The task is to pick out, from 9 crystals of space group I-42d, one that has a band gap of 1.35 eV within 0.09 eV. We calculate the band gap for a single candidate at a time with LDA, run in VASP. We can draw on earlier calculations here, since they give the volume per atom of every candidate. The table that follows summarizes them.

| candidate | volume per atom (Å³) |
|---|---|
| CaSiN2 | 11.61 |
| Si2PbN4 | 11.65 |
| MgSiAs2 | 22.91 |
| InAlN2 | 12.44 |
| CdSnAs2 | 27.36 |
| MgSiN2 | 10.40 |
| MgSiP2 | 20.37 |
| TiSi2N4 | 10.26 |
| AgPN2 | 10.62 |

Earlier results for crystals of space group I-42d show that those with a larger volume per atom mostly have a smaller band gap, and we can use this to guide our choice.

The first candidate is MgSiN2, and the calculation gives a band gap of 3.37 eV. The result is too high. Following our rule, we turn to MgSiP2, which has a larger volume per atom of 20.37 Å³, and obtain 1.13 eV. The result is too low. Following our rule, we turn to InAlN2, which has a smaller volume per atom of 12.44 Å³, and obtain 1.52 eV. At this point the search has come to an end without a match. Judging from the results so far and the rule that guided the search, the crystal we are looking for should have a volume per atom between 12.44 Å³ and 20.37 Å³. However, none of the candidates we have not yet tried falls in that range, so there is nothing left to test. The closest result we obtained was that of InAlN2, at 1.52 eV, after three runs in total.